Goal: a band gap of 1.005 eV for W2SeS3 (Cm), within 0.010 eV, by adjusting the biaxial strain in the (100) plane. All runs use rev-vdW-DF2 in VASP. The workflow only runs at a fixed set of settings, so I can choose among -1.2, 0, +1.2 and +2.4 % and no other values.

The first run, at 0 %, gives 0.952 eV. That is too low, and one run does not tell me which way to go, so I make a second run at -1.2 %. It gives 1.000 eV. The value is within the tolerance, which completes the search in two runs.